Setting the mean nearest-neighbour distance of AlGa2As3 (Imm2) by varying the strain along [010] under uniaxial stress

The aim here is to find the strain along [010] under uniaxial stress at which the mean nearest-neighbour distance of AlGa2As3 (Imm2) comes to 2.456 Å, within 0.001 Å. Each step is a PBEsol calculation run in GPAW. Calculations are available only at -1.6, -0.8, 0, +0.8 and +1.6 %, so the answer has to be one of these settings.

Starting at 0 %, we find 2.461 Å.

−1.6 % is the next choice: the value is too high, and stretching a crystal usually moves its atoms apart. It yields 2.451 Å.

A straight line through the last two runs reaches the target at about −0.80 %. The nearest available setting is −0.8 %, which gives 2.456 Å.

We have thus reached 2.456 Å within the tolerance, and the search finishes here.